At which biaxial strain in the (001) plane does the density of GeO2 (rutile) come to 6.03 g/cm³, within 0.02 g/cm³? We answer this with calculations using PBEsol in Quantum ESPRESSO 7.5. The setup permits runs at -1.5, 0, +1.5 and +3 %. No intermediate or further settings enter the calculation.

Starting at 0 %, we find 6.16 g/cm³.

The current value is too high. Since stretching a crystal usually lowers its density, the search moves to +3 %, which gives 5.91 g/cm³.

A straight line through the two latest runs points to about +1.6 %. The closest available setting, +1.5 %, returns 6.04 g/cm³.

At +1.5 % the value is 6.04 g/cm³, close enough to 6.03 g/cm³. The search takes three runs.

All runs from this protocol appear below, in the order we carry them out.

```
strain (%),density (g/cm³)
0,6.16
3,5.91
1.5,6.04
```